### Screening the phonon-limited resistivity at 300 K of crystals of space group Fmm2

The candidates are 11 crystals of space group Fmm2, and the target is a phonon-limited resistivity at 300 K of 27.56 μΩ cm, within 1.00 μΩ cm. Calculations with r2SCAN in the unnamed plane-wave code treat them one at a time. Values of the Drude plasma energy, known from earlier calculations, are given for each candidate in the table below.

| candidate | Drude plasma energy (eV) |
|---|---|
| Zr3MoSi2 | 3.5 |
| Ta3MoSi2 | 3.8 |
| HfTa3Si2 | 3.9 |
| Ti3MoSi2 | 3.4 |
| V3MoSi2 | 3.6 |
| Zr3WSi2 | 3.7 |
| ZrTa2NbSi2 | 3.9 |
| V3WSi2 | 3.5 |
| Ta3WSi2 | 4.0 |
| ZrHfTa2Si2 | 4.0 |
| ZrTa2MoSi2 | 3.0 |

Earlier results for crystals of space group Fmm2 show that those with a higher Drude plasma energy mostly have a lower phonon-limited resistivity at 300 K, and this guides the choice of candidates.

For Ta3MoSi2, the first candidate, the result is 51.39 μΩ cm.

A value that is too high calls for a higher Drude plasma energy, so ZrHfTa2Si2, whose Drude plasma energy is 4.0 eV, is calculated next, giving 27.06 μΩ cm.

This crystal meets the target of 27.56 μΩ cm, so the search ends after two runs.